At which biaxial strain in the (0001) plane does the volume per atom of CoNi3 (R-3m) equal 10.57 Å³, within 0.03 Å³? Calculations with PBEsol in VASP 6.6.1 settle it. Only -1.5, 0, +1.5 and +3 % can be used. Other settings are not available for runs.

The search starts at 0 %. The result is 10.35 Å³. So far the result is too low. Since stretching a crystal usually gives it more volume, the search moves to +3 %. That run gives 10.80 Å³. The last two runs suggest, on a straight line, a setting of about +1.5 %. The nearest available one is +1.5 %. At +1.5 %, the value is 10.58 Å³. That is close enough to 10.57 Å³. No further runs are needed.